**Searching gallium-doped crystals for a target substitution energy**

Candidates: 17 gallium-doped crystals. Wanted: a substitution energy of 4.9 eV, tolerance 0.2 eV. The substitution energy is computed candidate by candidate with SevenNet-0 in SevenNet 0.13.0. Table of changes in volume per atom, one per candidate, from earlier calculations:

\begin{tabular}{lrrr}
\hline
candidate & crystal structure & defect & change in volume (\%) \\
\hline
BaAl9Fe2 & P6/mmm & Ga-doped, cell of 24 atoms & 2.7 \\
Sc2Al & P6\_3/mmc & Ga-doped, cell of 36 atoms & 0.2 \\
Ge3N4 & I-43d & Ga-doped, cell of 28 atoms & 1.0 \\
Al3NiPt & P3m1 & Ga-doped, cell of 30 atoms & 2.5 \\
ZnCr2S4 & spinel & Ga-doped, cell of 28 atoms & 0.5 \\
Zr2InC & P6\_3/mmc & Ga-doped, cell of 32 atoms & -0.8 \\
Si9Ge & Imm2 & Ga-doped, cell of 30 atoms & 0.7 \\
CaAg & Cmcm & Ga-doped, cell of 24 atoms & -0.1 \\
Hf3Si2 & P4/mbm & Ga-doped, cell of 30 atoms & 0.5 \\
HfCoNiSi2 & C2/m & Ga-doped, cell of 30 atoms & 0.6 \\
Ca2Mg3Si & R-3m & Ga-doped, cell of 24 atoms & 0.8 \\
HfSiO4 & F-43m & Ga-doped, cell of 24 atoms & 5.0 \\
Si2Ge & P-3m1 & Ga-doped, −1.2\% biaxial strain in the (0001) plane, cell of 54 atoms & 0.2 \\
TiAl & P4/mmm & Ga-doped, cell of 32 atoms & -0.2 \\
Si3Sn & P3m1 & Ga-doped, cell of 36 atoms & -1.1 \\
Al3Pt2 & P-3m1 & Ga-doped, −0.8\% biaxial strain in the (0001) plane, cell of 45 atoms & 0.2 \\
Si2GeO6 & C2 & Ga-doped, cell of 36 atoms & 1.4 \\
\hline
\end{tabular}

Known trend for gallium-doped crystals: change in volume per atom and substitution energy mostly rise together. The choice of candidates follows this. The first candidate is Ga-doped Sc2Al. Its substitution energy comes out as -0.5 eV. That is too low. Next comes a crystal with a larger change in volume per atom: Ga-doped HfSiO4, at 5.0 %. It gives 4.9 eV. The target was 4.9 eV. This crystal meets it. No further candidates are needed.